The question is which of 10 crystals of space group P6_3mc has a bulk modulus of 61 GPa, to within 4 GPa. We answer it with SevenNet-l3i5+D3(BJ) calculations in SevenNet 0.13.0, one candidate at a time. Earlier calculations provide the mean nearest-neighbour distance for every candidate, as the following table shows.

```
candidate  mean nearest-neighbour distance (Å)
ZnHgSe2                                   2.52
MgHgSe2                                   2.61
CdS                                       2.54
MgS                                       2.44
Ga2InN3                                   1.98
SiC                                       1.88
HgS                                       2.57
Ga2InP3                                   2.39
Ga2InAs3                                  2.50
HfS2                                      2.54
```

In earlier results for crystals of space group P6_3mc, the bulk modulus is mostly lower where the mean nearest-neighbour distance is larger. This guides which candidate we examine next. We start with MgHgSe2, whose bulk modulus comes out at 45 GPa. Being below the target, this points to a crystal with a smaller mean nearest-neighbour distance, and CdS, at 2.54 Å, yields 58 GPa. The result identifies this crystal as the one sought.